The aim is to find the strain along [110] under uniaxial stress at which the uniaxial stress of ZnGa4CdO8 (F-43m) reaches 3.014 GPa, within 0.400 GPa. This is determined by calculations with PBEsol in VASP. No settings other than -2.4, -1.2, +1.2 and +2.4 % are accessible in the calculations.

The first setting tested was +2.4 %, giving 4.151 GPa. As the result is too high and more stretching needs more tensile stress, the search was moved accordingly. With −1.2 %, −2.231 GPa was obtained.

A linear estimate from the last two results places the target near +1.8 %. The closest available setting is +1.2 %, which gave 2.105 GPa. No setting meets the target. The target of 3.014 GPa lies between the results for the neighbouring settings +1.2 % and +2.4 %, but neither is within the tolerance. The closest result, 2.105 GPa, was obtained with +1.2 %. Linear interpolation between the two results reaches the target at about +1.7 %.